We search for the share of Se replaced by S that sets the volume per atom of AgBiSe2 (R-3m) to 23.757 Å³ within 0.100 Å³. Each run uses PBEsol in the unnamed plane-wave code. Calculations are available only at 0, 12.5, 50, 75 and 100 %.

We start at 100 %. This gives 21.240 Å³. The first run used a setting at one end of the range and gave a value that is too low. Only settings on one side remain. The next run therefore uses 75 %, which gives 21.935 Å³. A linear estimate places the target near 9 %. The closest available setting is 12.5 %. The run gives 23.453 Å³. The last step approached the target without reaching it. We push on to 0 % and obtain 23.764 Å³. This agrees with the target within the tolerance, and the search ends.

A complete list of runs, in order of execution, follows.

| share replaced (%) | volume per atom (Å³) |
|---|---|
| 100 | 21.240 |
| 75 | 21.935 |
| 12.5 | 23.453 |
| 0 | 23.764 |